For ZrTi2PtSi4 (Pm), we search for the biaxial strain in the (001) plane at which the density equals 6.323 g/cm³ within 0.005 g/cm³. All runs use r2SCAN in VASP. Runs are possible at -0.8, 0, +0.8 and +1.6 %, and at no other setting.

We begin with 0 %. The result is 6.387 g/cm³.

We know that stretching a crystal usually lowers its density. With the current value too high, this points to +1.6 %, which yields 6.325 g/cm³. This meets the target: at +1.6 %, the value is 6.325 g/cm³, close enough to 6.323 g/cm³ after two runs.